Calculations with SevenNet-l3i5+D3(BJ) in SevenNet 0.13.0 were run on one candidate at a time to find which of 12 crystals that contain aluminium had a Young's modulus of 238 GPa, within 10 GPa.

Values of volume per atom for each candidate, taken from earlier calculations, were as follows.

| candidate | structure | volume per atom (Å³) |
|---|---|---|
| AlGa2N3 | Immm | 9.10 |
| Sc4AlN5 | I4/mmm | 10.72 |
| AlGa2In3Se4S2 | Cm | 25.98 |
| Al2GaB3N6 | Cm | 8.79 |
| Al4TeSeS2 | P3m1 | 24.79 |
| Y2AlN3 | Immm | 12.59 |
| Sc3AlIn2N6 | Cm | 11.36 |
| AlInAs2 | I-42d | 25.62 |
| Al3InO6 | R3 | 9.55 |
| AlGa2InSbAs3 | Cm | 25.90 |
| NaLiAl2O4 | C2/m | 8.82 |
| Al4GaP5 | I-4 | 20.19 |

The choice was guided by earlier results for crystals that contain aluminium: in most of them, a larger volume per atom came with a lower Young's modulus.

Starting with Al3InO6, the result was 283 GPa. The result was above the target, so the next candidate had a larger volume per atom. This was Y2AlN3 (12.59 Å³), which gave 231 GPa. The tolerance was met with this crystal, and the search ended.